# Finding the right thickness of a film with (11-20) faces for a chosen band gap in BeO (wurtzite)

The question here is which thickness of a film with (11-20) faces brings the band gap of BeO (wurtzite) to 6.61 eV, within 0.01 eV. We answer it with SCAN calculations in VASP 6.6.1. Before these calculations, the structures had been relaxed with PBEsol. Runs are possible at 5.4, 8.1, 10.8 and 13.5 Å, and at no other settings.

The search opens at 10.8 Å, with a result of 6.82 eV. The value is above the target, and it is not yet clear which way the setting should change. At 5.4 Å the result is 6.61 eV. That is within the tolerance, so the search ends here after two runs.